### Selection of a crystal by surface energy from films that contain manganese

The aim was to find which of 17 films that contain manganese had a surface energy of 2.1 J/m², within 0.1 J/m². The surface energy was calculated for one candidate at a time with SevenNet-0 in SevenNet 0.13.0. Each candidate's mean nearest-neighbour distance, as obtained in earlier calculations, is given in the following table.

```
candidate        crystal structure    film  mean nearest-neighbour distance (Å)
MnSb(11-20)              NiAs type   6.1 Å                               2.5835
MnFe(110)                   P4/mmm   8.6 Å                               2.3935
MnFeCo2(110)                  P4mm   5.1 Å                               2.3908
MnAlInCu(110)                 P4mm   8.4 Å                               2.5846
MnFeB8(110)                   P2/m  10.0 Å                               1.7588
Mg2MnB6(001)                  C2/m  12.3 Å                               1.8899
MnGa(101)                   P4/mmm   6.5 Å                               2.6093
BaMnCoGe2(010)                Fdd2  10.6 Å                               2.5511
MnFe3NiPt(110)                P4mm   7.2 Å                               2.4139
Mn2ZnNi(110)                P4/mmm   8.2 Å                               2.4874
MnCoGe(11-20)             P6_3/mmc   4.1 Å                               2.4197
MnNiAs(110)           half-Heusler   8.0 Å                               2.3928
VMnAlB2(010)                  Amm2   7.3 Å                               2.0192
V3Mn(010)                     Cmmm   8.5 Å                               2.3619
MnB2(11-20)                 P6/mmm   4.5 Å                               1.8656
MnFe2NiPt2(110)             P4/mmm   3.8 Å                               2.4552
MnRh(110)                CsCl type  10.6 Å                               2.5863
```

Earlier data on films that contain manganese linked a larger mean nearest-neighbour distance with a lower surface energy in most cases. This relation, limited to films that contain manganese, directed the search.

The search began with MnAlInCu(110), which gave 0.9 J/m². Since the value fell short of the target, VMnAlB2(010) was chosen for its smaller mean nearest-neighbour distance of 2.0192 Å. Its result was 2.6 J/m². Above target, so the search moved to a larger mean nearest-neighbour distance: V3Mn(010) (2.3619 Å) gave 2.9 J/m². The rule of thumb failed for V3Mn(010), whose result lay further from the target. The mean nearest-neighbour distance was therefore not the whole story, and the search proceeded. Since the value exceeded the target, MnSb(11-20) was chosen for its larger mean nearest-neighbour distance of 2.5835 Å. Its result was 0.9 J/m². A straight line through the last two results put the target at a mean nearest-neighbour distance of about 2.4505 Å. Of the remaining candidates, MnFe2NiPt2(110) came nearest (2.4552 Å) and gave 1.1 J/m². The result lay below the target. The next candidate, MnFeCo2(110), had a smaller mean nearest-neighbour distance (2.3908 Å) and gave 2.0 J/m². This crystal met the target, so the search stopped here.